Finding the share of S replaced by Se that gives SnS2 (Fd-3m) its desired volume per atom

At which share of S replaced by Se does the volume per atom of SnS2 (Fd-3m) reach 28.084 Å³, within 0.200 Å³? Calculations with PBE in VASP are used to answer this question. Within this study, a crystal can be computed at 0, 25, 50, 87.5 and 100 % only.

The search begins at 50 %, where the result is 26.281 Å³. Because the value is below the target and its trend is not yet known, the next run is placed at 25 %. It gives 25.342 Å³.

Drawing a straight line through the last two points places the target near 98 %. The run is made at 100 %, the nearest possible setting, and returns 28.196 Å³. With this result inside the tolerance, the search is complete after three runs.